Finding a target minimum direct gap among crystals of four elements

This part of the data set asks which of 15 crystals of four elements has a minimum direct gap of 1.52 eV, within 0.07 eV. The minimum direct gap is calculated for one candidate at a time with r2SCAN+rVV10 in VASP 6.6.1. The geometries were not relaxed with the method used for the values here, but with rev-vdW-DF2. Each candidate's mean atomic mass was available from the start and is listed below.

| candidate | mean atomic mass (u) |
|---|---|
| AgBiSCl2 (Cmcm) | 83.96 |
| InSbTe2Se (R3m) | 114.15 |
| Ge2BiSbS5 (P3m1) | 70.70 |
| MgGe2SnO4 (Cm) | 44.03 |
| GeSb2Te3Se (Cm) | 111.13 |
| Al3B3AsN5 (Amm2) | 21.53 |
| WMoTe2Se2 (P-6m2) | 115.49 |
| Ge2Sn2Se7S (Cm) | 80.63 |
| HgWSO6 (P-42_1m) | 56.94 |
| NbInPb2O6 (Pmm2) | 71.81 |
| Mn2P2Se3S3 (R3) | 50.49 |
| W2Mo2TeSe7 (P3m1) | 103.33 |
| GePbSeS (Pmn2_1) | 97.72 |
| YAlBN3 (Cmcm) | 28.12 |
| ScSbTe2Se (R3m) | 100.18 |

Within crystals of four elements, previous results show an opposite trend between the two properties: as the mean atomic mass increases, the minimum direct gap mostly decreases. The next candidate is chosen with this in mind. Ge2BiSbS5 is calculated first, with a result of 0.65 eV. To bring the result up, the search picks a crystal with a lower mean atomic mass: MgGe2SnO4 (44.03 u). It gives 1.67 eV. A linear estimate from the last two results places the target near a mean atomic mass of 47.95 u. The closest remaining candidate is Mn2P2Se3S3, at 50.49 u. It gives 1.54 eV. This is the crystal that was looked for, found after three runs.